This memo tracks a search on NaF (rock salt). The biaxial strain in the (001) plane is varied until the minimum direct gap is 8.92 eV within 0.02 eV. All runs use HSE06@PBE in GPAW. Structures were not relaxed in these runs. They had been relaxed earlier with r2SCAN. The calculations cover -2, -1, 0, +1 and +2 %. No other settings are available.

Start at -1 %. Result: 8.83 eV. That is too low. One run does not show which way to go, so a second run is made at 0 %. It gives 8.74 eV. A straight line through the last two runs reaches the target at about -2.0 %. The nearest available setting is -2 %. It gives 8.93 eV. That meets the target of 8.92 eV within the tolerance. No further runs are needed.